Task: among 10 point defects in crystals that contain antimony, find one with a change in volume per atom of −0.763 % ± 0.100 %. Each candidate is calculated separately with PBE in SIESTA. For every candidate, the distance to the site's neighbours is already available from previous calculations and is listed below.

```
candidate    crystal structure                                           defect  mean distance to neighbours (Å)
InSb                     I-4m2  6.25% Sn, +1% biaxial strain in the (001) plane                             2.93
GaIn2Sb3                  P3m1                                         8.33% Si                             2.67
AlIn2SbP2                 P3m1                       Ru-doped, cell of 36 atoms                             2.30
GaAlSb2                  P-4m2                                         12.5% Cd                             2.80
GaSb               zinc blende                                           25% Se                             2.68
Ga3InSb2As2                R3m                                          12.5% N                             2.23
Cd6SnSb                 P4/mmm                                         16.7% Pb                             3.32
In2SbP                   P-4m2                                         12.5% Sn                             2.79
GaInSb2                    R3m                                         6.25% Te                             2.97
In3SbAs2                  P3m1                        S-doped, cell of 24 atoms                             2.74
```

The distance to the site's neighbours serves as a guide here, since earlier results for point defects in crystals that contain antimony show that a larger distance to the site's neighbours mostly comes with a larger change in volume per atom.

The first candidate is GaInSb2 with 6.25% Te, with a change in volume per atom of 1.232 %. The result is above the target. We move to a smaller distance to the site's neighbours and take GaIn2Sb3 with 8.33% Si (2.67 Å), which gives −0.774 %. That is the crystal sought. Search complete after two runs.